Which strain along the line at right angles to a shortest lattice vector under uniaxial stress gives AlCuTe2 (single layer) a band gap of 0.940 eV, within 0.030 eV, is the question here, and calculations with PBEsol in GPAW settle it. Only the settings 0, +1.5, +3 and +6 % enter the calculations, so the answer must come from among them.

At 0 %, the first calculation yields 1.098 eV. With the first run at the edge of the range and its value too high, every remaining candidate lies on one side. The search turns to +3 % and obtains 0.791 eV. The linear estimate from the last two runs points to about +1.5 %. We run the nearest available setting, +1.5 %, and obtain 0.952 eV. The value now falls within the tolerance, which ends the search after three runs.